This search looks for a crystal with a minimum direct gap of 3.8 eV, within 0.1 eV, among 15 crystals of space group P31m. The minimum direct gap is calculated with LDA in CP2K 2026.2, one candidate at a time. PBEsol was used for an earlier relaxation of the crystal structures.

The following table lists the mean atomic mass of the candidates, which is already known.

| candidate | mean atomic mass (u) |
|---|---|
| Al3GaB2P6 | 30 |
| Pb3SeS2 | 127 |
| ScIn2B3N6 | 33 |
| Al3GaB2As6 | 52 |
| Rb3As5O9 | 46 |
| SiGe5Sn3C9 | 48 |
| Al3Ga2BN6 | 26 |
| Sc3AlIn2N6 | 40 |
| K3As5O9 | 37 |
| Al5GaN6 | 24 |
| Sc2Al3InN6 | 31 |
| ScAl3In2N6 | 37 |
| ScGa3In2N6 | 47 |
| YSc3In2B3N9 | 34 |
| YSc3Ga3In2N9 | 44 |

Among crystals of space group P31m, a higher mean atomic mass mostly goes with a smaller minimum direct gap. The search uses this to choose the next candidate.

Al3GaB2P6 is calculated first. It gives 1.3 eV.

Since the value is too low, the next crystal needs a lower mean atomic mass. Al5GaN6 has a mean atomic mass of 24 u. Its calculated value is 3.8 eV.

This is the crystal the search was looking for. It was found after two runs.